Screening films with (11-20) faces for a target ionisation energy

The goal is a crystal with an ionisation energy of 4.622 eV, within 0.060 eV, from a pool of 9 films with (11-20) faces. Calculations with PBE, run in the unnamed plane-wave code, check the candidates one by one. Each candidate's band gap has been calculated before. The values are as follows.

| candidate | crystal structure | film | band gap (eV) |
|---|---|---|---|
| GePb4C3(11-20) | P3m1 | 7.9 Å | 0.189 |
| Al2GaIn2P5(11-20) | R3m | 6.0 Å | 0.683 |
| CuInS2(11-20) | P6_3/mmc | 7.9 Å | 1.560 |
| ZnBe3Te2S2(11-20) | R3m | 5.8 Å | 1.567 |
| Sc2SeC(11-20) | R3m | 9.5 Å | 0.787 |
| Zn6Cd2TeS7(11-20) | – | 8 Å, Te at the surface | 2.236 |
| In3AsP2(11-20) | P3m1 | 6.4 Å | 0.683 |
| In5As4N(11-20) | R3m | 6.3 Å | 0.481 |
| LuGaO3(11-20) | R3c | 8.1 Å | 2.414 |

Within films with (11-20) faces, earlier results link a larger band gap to a higher ionisation energy in most cases. That link steers the choice. First up is GePb4C3(11-20), which gives 4.441 eV. The result lies below the target. We move to a crystal with a larger band gap, Al2GaIn2P5(11-20) (0.683 eV), and get 5.479 eV. If the last two results are joined by a straight line, the target falls at a band gap of roughly 0.275 eV. Of the remaining crystals, In5As4N(11-20) (0.481 eV) is nearest, and it yields 4.873 eV. Across three runs, the results and the guiding rule narrowed the likely band gap of the wanted crystal to between 0.189 eV and 0.481 eV. Yet the list of untried candidates holds none in that range. The search therefore closes with GePb4C3(11-20) as the closest result, at 4.441 eV.